Which of these 9 crystals that contain molybdenum has a longitudinal speed of sound of 7.5 km/s, within 0.1 km/s? We'll check them one by one, using MACE-MPA-0 in MACE 0.3.16.

For each candidate we already know the mean atomic mass. Here it is:

| candidate | mean atomic mass (u) |
|---|---|
| HfIr2MoSi2 (Pmn2_1) | 119.2 |
| NbCrMo2N4 (P-3m1) | 49.1 |
| Mo3Sb2 (R-3m) | 106.3 |
| AlNiRuMo (P4mm) | 70.7 |
| Zr3Mo2Si3 (P6_3/mcm) | 68.7 |
| Ti2Mo2CN (Pm) | 52.3 |
| NbW2Mo2 (Fmmm) | 130.5 |
| Ti3MoSi2 (Fmm2) | 49.3 |
| Ti3Al8Mo (Amm2) | 38.0 |

In crystals that contain molybdenum, earlier results link the two the other way round. A higher mean atomic mass mostly means a lower longitudinal speed of sound. We let that steer the choice.

1. We start with Mo3Sb2. Its longitudinal speed of sound comes out at 3.8 km/s.
2. That's below the target. We go for a lower mean atomic mass: Ti3Al8Mo, with 38.0 u. Result: 7.4 km/s.

So this is the crystal we were looking for.